This search varies the biaxial strain in the (010) plane for SiGe3O8 (P2/m). The target minimum direct gap is 3.899 eV, within 0.010 eV. Each run is a calculation with HSE06@PBE in GPAW. The structures used here come from a relaxation with PBEsol. That step came first. The available settings are 0, +0.8, +1.6 and +2.4 %. No other setting can be run.

At 0 %, the first run gives 3.993 eV. Run 1 was at an end of the available range. The value was too high. The search continues on the one remaining side. Setting +1.6 % gives 3.805 eV. A linear estimate from the last two runs gives about +0.80 %. The run is made at +0.8 %, the nearest setting. Result: 3.893 eV. This is close enough. The search stops.